# A search over the pressure for the lattice parameter c of ZnCd2Te3 (I-4m2)

The aim of this search is to find the pressure at which the lattice parameter c of ZnCd2Te3 (I-4m2) reaches 18.6533 Å, within 0.0200 Å. The question is answered with PBEsol calculations in VASP 6.6.1. For this question, the available settings are 0, 1, 2, 3 and 4 GPa. Runs at any setting in between cannot be made.

The first calculation, at 0 GPa, gives 19.1055 Å.

So far the value is too high. Since pressure usually shortens the lattice parameters, the next setting should lie on the side that corrects this, and 2 GPa was chosen. It gave 18.8550 Å.

A linear estimate from the last two points puts the target at roughly 3.6 GPa. The next run is therefore made at 4 GPa, the nearest available setting, and gives 18.6493 Å.

With this result the target of 18.6533 Å is met within the tolerance, and the search ends.

Each of the runs mentioned above is listed in the table that follows, in the order of calculation.

\begin{tabular}{lr}
\hline
pressure (GPa) & c (Å) \\
\hline
0 & 19.1055 \\
2 & 18.8550 \\
4 & 18.6493 \\
\hline
\end{tabular}